# Finding the biaxial strain in the (0001) plane that gives Y2Ge2Te5 (P-3m1) a chosen mean nearest-neighbour distance

The aim here is a mean nearest-neighbour distance of 3.0052 Å for Y2Ge2Te5 (P-3m1), to within 0.0030 Å, by adjusting the biaxial strain in the (0001) plane. Each trial is a calculation with rev-vdW-DF2 in Quantum ESPRESSO 7.5. It helps to keep in mind that the calculations cover just -3, -1.5, 0, +1.5 and +3 %, and nothing beyond these settings.

Starting at 0 %, the calculation returns 2.9893 Å.
It is known that stretching a crystal usually moves its atoms apart. Because the result obtained so far is too low, the next run uses +1.5 %, and it yields 3.0050 Å.
This result is within the tolerance, which brings the search to an end.